Selecting among vanadium-doped crystals by maximum gap near the Fermi level

The runs below search 11 vanadium-doped crystals for one with a maximum gap near the Fermi level of 3.51 eV, within 0.09 eV. Candidates are taken in turn, and each is calculated with r2SCAN in the unnamed plane-wave code. For each candidate, the distance to the site's neighbours is already available from earlier calculations and is collected in the table that follows.

| candidate | crystal structure | defect | mean distance to neighbours (Å) |
|---|---|---|---|
| Ni3TeO6 | R3 | V-doped, cell of 40 atoms | 1.916 |
| Ta3N5 | Cmcm | V-doped, cell of 48 atoms | 2.061 |
| BaZrO3 | I4/mcm | V-doped, cell of 40 atoms | 1.993 |
| CaTiO3 | Pnma | V-doped, cell of 40 atoms | 1.934 |
| MgZnW2O8 | P2 | V-doped, cell of 48 atoms | 1.921 |
| MgMoO4 | C2/m | V-doped, cell of 24 atoms | 1.715 |
| SiO2 | rutile | V-doped, cell of 48 atoms | 1.881 |
| CaMoO4 | I4_1/a | V-doped, cell of 48 atoms | 1.721 |
| Ge2SnO6 | C2/c | V-doped, cell of 36 atoms | 1.960 |
| Ca2SnO4 | Pbam | V-doped, cell of 28 atoms | 2.000 |
| K3NaSe2O8 | P-3m1 | V-doped, cell of 42 atoms | 1.706 |

In earlier results for vanadium-doped crystals, a smaller maximum gap near the Fermi level mostly appears together with a larger distance to the site's neighbours, and the search used this relation to decide which candidates to calculate.

A first calculation, for V-doped SiO2, returns 1.34 eV. The value falls short, so V-doped K3NaSe2O8 is calculated next, as its distance to the site's neighbours of 1.706 Å is smaller. This gives 4.44 eV. Drawing a straight line through the two most recent results places the target near a distance to the site's neighbours of 1.758 Å. The nearest remaining candidate is V-doped CaMoO4 (1.721 Å), which yields 3.52 eV. That result matches the target of 3.51 eV, so this crystal is the one that was sought.